Among 16 crystals that contain silver, one with an elastic constant C44 of 33.2 GPa to within 3.0 GPa was sought. Candidates were calculated one at a time with PBE in VASP. Listed below is the formation energy for each candidate, as known from earlier calculations.

```
candidate	formation energy (eV/atom)
Li2AgSn (Heusler)	-0.32
Cs2GaAgF6 (Fm-3m)	-2.43
GaAg2Pt (F-43m)	-0.15
Li3AgO3 (P4_2/mnm)	-1.36
In3NiAg (P3m1)	-0.05
YInAg (I4mm)	-0.29
Ni2AgSn (Heusler)	-0.06
AgCl (rock salt)	-0.44
AlAgTe2 (P-3m1)	-0.19
HfAg3 (Cu3Au type)	0.21
Ag2F (CdI2 type)	-0.71
TiCu2Ag (Heusler)	0.01
Ag2ClF (P4/mmm)	-0.68
Ag3Au (Cu3Au type)	-0.05
InCuAgPd (P3m1)	0.00
CoAg (P4/nmm)	0.22
```

Earlier results for crystals that contain silver show that those with a higher formation energy mostly have a higher elastic constant C44. This trend guided the choice of candidates. First in line is Ag3Au, yielding 41.1 GPa. Too high. A crystal with a lower formation energy is chosen, YInAg (-0.29 eV/atom), and gives 35.2 GPa. The search thus ends with this crystal, which meets the target within the tolerance.